The mean nearest-neighbour distance of AgGe2BiP4 (I-4) as a function of biaxial strain in the (001) plane, with a search for a target value

At which biaxial strain in the (001) plane does the mean nearest-neighbour distance of AgGe2BiP4 (I-4) reach 2.4440 Å, within 0.0006 Å? I answer this with SevenNet-0 calculations in SevenNet. I can give results for -1, 0, +1 and +2 % only, since these are the settings at which runs are possible.

I start at -1 %, which gives 2.4365 Å. Because stretching a crystal usually moves its atoms apart and the current value is too low, the next setting to try is 0 %. It gives 2.4402 Å. From a straight line through the last two points, the target should lie at about +1.0 %. The closest setting I can use is +1 %, and it gives 2.4441 Å. That is close enough to the target of 2.4440 Å, and the search ends here.

For reference, here are all of these runs in the order in which I carried them out.

| strain (%) | mean nearest-neighbour distance (Å) |
|---|---|
| -1 | 2.4365 |
| 0 | 2.4402 |
| 1 | 2.4441 |